Search over shear strain between [110] and [001] for a chosen mean nearest-neighbour distance of GeSn (zinc blende)

The task is to find the shear strain between [110] and [001] at which the mean nearest-neighbour distance of GeSn (zinc blende) reaches 2.684 Å, within 0.001 Å. Each run is a PBE calculation in GPAW 26.7.0. Calculations can be performed at 0, +0.75, +1.5 and +2.25 % only.

At 0 %, the first run yields 2.687 Å. With the first run at an end of the range and its value too high, only one direction is left to explore. The workflow continues with +0.75 %: 2.684 Å. This is within the tolerance of the target, and the search ends after two runs.